Finding the biaxial strain in the (0001) plane that gives LiI (wurtzite) a chosen minimum direct gap

At what biaxial strain in the (0001) plane does the minimum direct gap of LiI (wurtzite) reach 5.160 eV, within 0.010 eV? Calculations with HSE06@PBE in GPAW 26.7.0 answer this. The geometry was not relaxed here. That step used PBE beforehand. For this search, the available settings are -1.2, 0, +1.2 and +2.4 %. Values in between cannot be calculated.

The first run, at 0 %, gives 5.248 eV. That is too high. One run does not show which way to go. So a second run follows at +1.2 %. It gives 5.159 eV. Close enough. The target of 5.160 eV is reached, and the search ends after two runs.